This search covers 9 films with (010) faces. It seeks an electron affinity of 3.467 eV (tolerance 0.080 eV) and calculates it with r2SCAN+D4 in the unnamed plane-wave code for one candidate at a time.

The band gap of each candidate, known from earlier calculations:

```
candidate	crystal structure	film	band gap (eV)
Mg2Zn3Te5(010)	R3m	4.4 Å	3.2
ZnBe3TeSe2S(010)	Cm	3.8 Å	2.3
CsCN(010)	Amm2	11.5 Å	4.9
ZnCd3O4(010)	C2/m	4.9 Å	0.2
AlGaIn2P4(010)	Cm	10.0 Å	1.4
AlGaAsP(010)	Cm	5.9 Å	0.7
SrZnO2(010)	Pnma	5.0 Å	1.5
Li3Al2GaO6(010)	C2/m	4.3 Å	3.1
Ga4CdBi4S(010)	R3m	8.9 Å	0.7
```

Earlier results show a pattern for films with (010) faces. Those with a larger band gap mostly have a smaller electron affinity, which guides the next pick.

1. The first candidate is AlGaIn2P4(010). Its electron affinity comes out at 4.206 eV.
2. That is too high, so a crystal with a larger band gap is next: ZnBe3TeSe2S(010), at 2.3 eV. It gives 3.490 eV.

This crystal is the one looked for, found after two runs.